# Search among crystals of space group P-4m2 for a given maximum zone-centre phonon frequency without LO shift

Among 11 crystals of space group P-4m2, we search for one with a maximum zone-centre phonon frequency without LO shift of 166.45 cm⁻¹, within 10.00 cm⁻¹. Candidates are calculated one at a time with PBEsol in VASP 6.6.1. Each candidate's bulk modulus, as obtained in earlier calculations, is given in the table.

```
candidate,bulk modulus (GPa)
Co2IN,105.23
CsKZnSe2,27.85
Al3CuP2S2,88.52
Sr2CdSe2F2,54.87
CuInS2,75.31
ScAlGa2N4,177.27
MgZnTe2,42.73
Zn2SeS,71.41
Be4Te3Se,64.10
ZrTiCo2Sb2,152.07
GePb2C,56.76
```

Among crystals of space group P-4m2, a higher bulk modulus has mostly gone with a higher maximum zone-centre phonon frequency without LO shift in earlier results. The search uses this as a guide.

MgZnTe2 comes first and gives 273.94 cm⁻¹.

To lower the result, CsKZnSe2 is chosen for its lower bulk modulus of 27.85 GPa. It gives 162.01 cm⁻¹.

This crystal satisfies the target within tolerance and is the one sought.